## Crystals that contain nitrogen with a desired minimum direct gap

The target is a minimum direct gap of 0.6 eV within 0.1 eV. Candidates are 14 crystals that contain nitrogen, calculated successively with RPBE in SIESTA. All crystal structures had been relaxed with PBEsol prior to these calculations. For guidance, the mean atomic mass of each candidate is listed:

\begin{tabular}{lr}
\hline
candidate & mean atomic mass (u) \\
\hline
Ga3In2BN6 (P3m1) & 44 \\
Sc3BN4 (Pm) & 25 \\
ZnN2O6 (Pa-3) & 21 \\
Ga5InN6 (P31m) & 46 \\
Y6AlGaN8 (C2/m) & 46 \\
HfSi4GeN8 (Pm) & 34 \\
ZnGeN2 (P2\_1/c) & 42 \\
Ta3N5 (Cmcm) & 77 \\
Ga2InBN4 (Cm) & 40 \\
YGa3In2N6 (P3m1) & 51 \\
Y6AlInN8 (C2/m) & 49 \\
Sn3N4 (I-43d) & 59 \\
AlB3P2N2 (P3m1) & 19 \\
Si3N4 (P6\_3/m) & 20 \\
\hline
\end{tabular}

Earlier results for crystals that contain nitrogen show that a higher mean atomic mass mostly goes with a smaller minimum direct gap, which guides the choice. The first candidate, Ga5InN6, gives 1.6 eV. Since the value lies above the target, we turn to Sn3N4, whose mean atomic mass is higher at 59 u. It gives 0.5 eV. This crystal meets the target of 0.6 eV, ending the search after two runs.